Search over strain along [001] under uniaxial stress for GaTlAsP (Pmm2), target volume per atom 24.235 Å³ within 0.010 Å³, using LDA in CP2K. Settings other than -1, 0, +1 and +2 % cannot be run.

First run at 0 %: 24.278 Å³.

Because stretching a crystal usually gives it more volume and the current value is too high, -1 % is tried next. It gives 24.203 Å³.

No match. The target of 24.235 Å³ sits between the results for the adjacent settings -1 % and 0 %, both outside tolerance. -1 % is closest with 24.203 Å³. A straight line between the two results meets the target at roughly -0.6 %.